### Selection of sheets that contain molybdenum by minimum direct gap

The aim is to identify, among 12 sheets that contain molybdenum, a crystal whose minimum direct gap is 1.799 eV within 0.040 eV. Calculations with PBE+D3(BJ) in VASP are performed on one candidate at a time. The mean nearest-neighbour distances of the candidates are known from previous calculations and are given below.

```
candidate,form,mean nearest-neighbour distance (Å)
W2Mo2Te3S5,single layer,2.477
Mo2Se3S,single layer,2.465
Mo3Se2S4,single layer,2.429
MoAsI,single layer,2.648
Mo3Te2S4,2 layers,2.469
MoTeSe,"turned 180°, Se over Te",2.599
MoSeS,"parallel, Se over a hollow",2.446
W2Mo2SeS7,single layer,2.414
MoS2,"turned 180°, S over S",2.401
W3MoTeS7,single layer,2.429
W2Mo2Se3S5,single layer,2.434
WMoTeS3,single layer,2.451
```

In sheets that contain molybdenum, a larger mean nearest-neighbour distance has usually been associated with a smaller minimum direct gap. This observation, limited to sheets that contain molybdenum, guides the order in which candidates are examined.

The initial candidate, W2Mo2SeS7, gives a value of 1.726 eV. Because this value is below the target, the next calculation concerns MoS2, whose mean nearest-neighbour distance is smaller, at 2.401 Å. It returns 1.794 eV. The target is reached with MoS2, at 1.794 eV, after two runs in total.